The task is to find the share of O replaced by Si at which Ta2O5 (Pmmn) has a distance to the site's neighbours of 2.050 Å, within 0.005 Å. The runs use r2SCAN in the unnamed plane-wave code. Runs can be made only at 0, 2.5, 5 and 10 %. Settings in between cannot be run.

The search begins at 10 %, with a result of 2.609 Å. A value that is too high at an end setting leaves one direction open. The search takes that direction. 5 % gives 2.052 Å. This lies within the tolerance. The search ends.